## Search among point defects in crystals that contain sulfur for a wanted change in volume per atom

The question was which of 12 point defects in crystals that contain sulfur would give a change in volume per atom of 1.74 %, with a tolerance of 0.20 %. Candidates were calculated one after the other with r2SCAN+D3(BJ) in VASP.

We started from the distance to the site's neighbours of the candidates, which earlier calculations had already provided, as given below.

| candidate | crystal structure | defect | mean distance to neighbours (Å) |
|---|---|---|---|
| ZrHfS4 | P-3m1 | Se-doped, cell of 24 atoms | 2.661 |
| Bi2S3 | R-3m | 4.76% Sb | 2.986 |
| SnS2 | CdI2 type | Pt-doped, cell of 27 atoms | 2.398 |
| HfTiS4 | P-3m1 | Nb-doped, cell of 24 atoms | 2.479 |
| W2Mo2Se3S5 | P3m1 | Cl-doped, cell of 36 atoms | 2.538 |
| Mo2TeSeS2 | P3m1 | As-doped, cell of 24 atoms | 2.538 |
| Sn2SeS3 | P3m1 | I-doped, cell of 24 atoms | 3.013 |
| HgS | P3_221 | Bi-doped, cell of 24 atoms | 2.731 |
| Ga2In2Te3S | P3m1 | Pb-doped, cell of 32 atoms | 2.962 |
| VS2 | CdI2 type | Te-doped, cell of 27 atoms | 2.697 |
| PtSnSe3S | P3m1 | Br-doped, cell of 24 atoms | 2.879 |
| ReWMo2S8 | Pmm2 | 6.25% P | 2.427 |

Previous results for point defects in crystals that contain sulfur pointed to a larger change in volume per atom in those with a larger distance to the site's neighbours, and this served as the guide for the search.

First, Te-doped VS2 was calculated, giving a change in volume per atom of 3.01 %. The result was above the target, and we moved to a smaller distance to the site's neighbours with Cl-doped W2Mo2Se3S5 (2.538 Å), which gave -0.03 %. The last two results, joined by a straight line, suggested a distance to the site's neighbours of about 2.631 Å. The next run was therefore for Se-doped ZrHfS4, at 2.661 Å, and gave 0.95 %. After three runs, the search was stopped. The results and the search rule placed the distance to the site's neighbours of the wanted crystal between 2.661 Å and 2.697 Å, and no remaining candidate had a value there. Of the crystals computed, Se-doped ZrHfS4 came closest, with 0.95 % against the target of 1.74 %.